Calculations with MACE-MPA-0 in MACE are made, candidate by candidate, to find which of 13 crystals that contain arsenic reaches a maximum zone-centre phonon frequency without LO shift of 717 cm⁻¹ within 10 cm⁻¹.

The table below lists the mean nearest-neighbour distance of each candidate, taken from earlier calculations.

| candidate | mean nearest-neighbour distance (Å) |
|---|---|
| CrCoAs2 (Pmc2_1) | 2.383 |
| AlGa4As4P (Imm2) | 2.440 |
| YAs3O8 (Cm) | 1.896 |
| AlGa2SbAs2 (Imm2) | 2.512 |
| Al4SbAs2P (Pm) | 2.453 |
| Al4As3P (Cm) | 2.428 |
| AlIn2As2P (Imm2) | 2.494 |
| AlGaInAs3 (Imm2) | 2.522 |
| CoAuAs2S2 (P2_1) | 2.355 |
| Al5As2P2N (R3m) | 2.258 |
| ZnSnAsP (P3m1) | 2.495 |
| Ag2As2Te3S3 (Cm) | 2.483 |
| AlGa3InAs4N (Cm) | 2.307 |

For crystals that contain arsenic, earlier results indicate that the maximum zone-centre phonon frequency without LO shift is mostly lower where the mean nearest-neighbour distance is larger. Candidates are chosen accordingly.

1. For AlIn2As2P, the first candidate, a maximum zone-centre phonon frequency without LO shift of 371 cm⁻¹ is obtained.
2. As the last value lies below the target, YAs3O8, with a smaller mean nearest-neighbour distance of 1.896 Å, follows. It yields 715 cm⁻¹.

The crystal sought is thereby found, and no further candidates are examined.